Which of 8 crystals with the antifluorite structure has a melting point of 885 K, within 10 K? The melting point is calculated with r2SCAN in VASP, one candidate at a time. Melting was simulated with a machine-learned potential, and the result corrected to r2SCAN.

The formation energy of the candidates, from earlier calculations, is as follows.

```
candidate  formation energy (eV/atom)
Mg2Ge                           −0.35
Mg2Pb                           −0.18
Li2O                            −2.04
Ca2Si                           −0.54
Ca2Pb                           −0.70
Al2Pt                           −0.98
Mg2Si                           −0.20
Al2Au                           −0.49
```

The choice is guided by earlier results for crystals with the antifluorite structure, in which a higher formation energy mostly comes with a lower melting point. The search starts with Mg2Ge, which gives 1457 K. Too high. A higher formation energy should help, so the next candidate is Mg2Pb, with a formation energy of −0.18 eV/atom. It gives 879 K. No further crystals need to be checked, since this one is within the tolerance of the target.